**Search for the biaxial strain in the (0001) plane at which LuYO3 (P3m1) reaches a set birefringence**

The question is at which biaxial strain in the (0001) plane the birefringence of LuYO3 (P3m1) reaches -0.0093, within 0.0020. I answer it with PBE calculations in VASP. The set of settings I can compute is fixed to 0, +1.2, +2.4 and +3.6 %, and no other setting can be checked.

Run 1 is at 0 %. It gives -0.0433. +2.4 % is my second choice: the first run sat at one end of the available settings and returned a value that was too low, so the remaining options all lie on one side. The run with +2.4 % gives -0.0215. A straight line through the last two runs reaches the target at about +3.7 %. The nearest available setting is +3.6 %, which gives -0.0095. The result lies within the tolerance. I end the search after three runs.